For CdSe (wurtzite), the strain along [0001] under uniaxial stress giving a volume per atom of 28.49 Å³, within 0.03 Å³, is located through PBE+D3 calculations in VASP. The answer must come from runs at -3, -1.5, 0, +1.5 and +3 %, since these are the only settings that can be computed.

Starting at 0 % gives 28.63 Å³. Stretching a crystal usually gives it more volume. As the value is too high, −1.5 % is the next setting to try. It gives 28.49 Å³. The target is met within the tolerance, which ends the search.